This section describes a search among 12 point defects in crystals that contain barium for a defect formation energy of 6.0 eV, allowing 0.4 eV. Candidates are calculated one at a time with PBEsol in Quantum ESPRESSO 7.5.

We begin from the maximum shift of a host atom of the candidates, taken from earlier calculations and given in the table that follows.

| candidate | crystal structure | defect | max. shift of a host atom (Å) |
|---|---|---|---|
| Ba4As3 | I-43d | O interstitial, cell of 29 atoms | 0.491 |
| BaSr2Ti3O9 | P4/mmm | O vacancy (site 1 of 4), cell of 29 atoms | 0.266 |
| Ba2SrTi3O9 | P4mm | Ba vacancy (site 2 of 2), cell of 29 atoms | 0.128 |
| Ba2ZrHfO6 | P4/mmm | O vacancy (next to 2 Hf), cell of 29 atoms | 0.061 |
| Ba3CaRu2O9 | P-3m1 | Ba vacancy (site 2 of 2), cell of 29 atoms | 0.145 |
| BaSrZrNbO6 | F-43m | Zr-on-Sr antisite, cell of 40 atoms | 0.060 |
| Ba3TiMoO8 | R3m | Ba vacancy (6-fold site), cell of 25 atoms | 0.153 |
| BaPbF6 | R-3m | Pb interstitial, +1.6% biaxial strain in the (0001) plane, cell of 25 atoms | 2.504 |
| BaSrNb2O6 | P4/mmm | O vacancy (site 2 of 3), cell of 29 atoms | 0.089 |
| BaCu2Se2 | I4/mmm | Se interstitial, cell of 26 atoms | 1.578 |
| Ba3SrSi8 | R32 | H interstitial, cell of 25 atoms | 0.255 |
| Ba | bcc | Ba vacancy, cell of 31 atoms | 0.168 |

The search is guided by a trend seen in earlier results for point defects in crystals that contain barium, namely that those with a larger maximum shift of a host atom mostly have a lower defect formation energy. We begin with the O vacancy in Ba2ZrHfO6, whose defect formation energy comes out at 6.8 eV. We are above the target, so a crystal with a larger maximum shift of a host atom comes next. For the Ba vacancy in Ba, with 0.168 Å, the value is 1.2 eV. This is too low, so the next candidate should have a smaller maximum shift of a host atom. We take the O vacancy in BaSrNb2O6, with a maximum shift of a host atom of 0.089 Å, and obtain 6.1 eV. Since the result falls within the tolerance, the search ends with this crystal.